### Which of the crystals that contain calcium has the wanted bulk modulus

We are looking for a bulk modulus of 43.8 GPa, within 2.0 GPa, among 9 crystals that contain calcium. The bulk modulus is calculated for one crystal at a time, with PBEsol in VASP.

Here is the formation energy of each candidate, taken from earlier calculations.

| candidate | structure | formation energy (eV/atom) |
|---|---|---|
| CaAuBi | half-Heusler | -0.739 |
| Ca2MgP2O8 | R-3m | -2.815 |
| CaHgF4 | P4/nmm | -2.689 |
| CaMg2CdTe4 | Cm | -0.817 |
| CaCdAsBr | P-6m2 | -0.907 |
| CaScSiH | P-6m2 | -0.469 |
| Sr2CaO3 | P-3m1 | -2.888 |
| Rb2CaZnF6 | P4/mmm | -3.003 |
| CaCu2SnSe4 | I-42m | -0.612 |

To choose the next candidate, we use a trend from earlier results for crystals that contain calcium: where the formation energy is higher, the bulk modulus is mostly lower.

As a first try we take CaMg2CdTe4. The calculated bulk modulus is 32.7 GPa. Being below the target, the result points to a lower formation energy. For CaHgF4 (formation energy -2.689 eV/atom), the calculation gave 94.4 GPa. Using a linear estimate through the last two points, we aim for a formation energy of about -1.154 eV/atom. That leads us to CaCdAsBr, with -0.907 eV/atom, and the result is 39.5 GPa. The search ends without finding a suitable crystal. By our rule and the values computed so far, the formation energy should lie between -2.689 eV/atom and -0.907 eV/atom, yet none of the remaining candidates falls there. The closest result was for CaCdAsBr, which gave 39.5 GPa.